## Adjustment of pressure to obtain a prescribed density for CaClF (P4/nmm)

The target is a density of 3.496 g/cm³ for CaClF (P4/nmm), with an accepted deviation of 0.010 g/cm³. The required pressure is found from a series of LDA calculations in CP2K 2026.2. Runs are possible at the following settings only: 0, 2, 4 and 6 GPa.

At 0 GPa, a value of 3.257 g/cm³ is obtained in the first run. So far the result is too low. It is known that pressure raises the density. The search is therefore moved to 2 GPa, and 3.344 g/cm³ is obtained. From a linear estimate based on the last two results, the target is expected near 5.5 GPa. The closest setting that can be used is 6 GPa, where 3.495 g/cm³ is obtained. With this result inside the tolerance, the search is complete after three runs.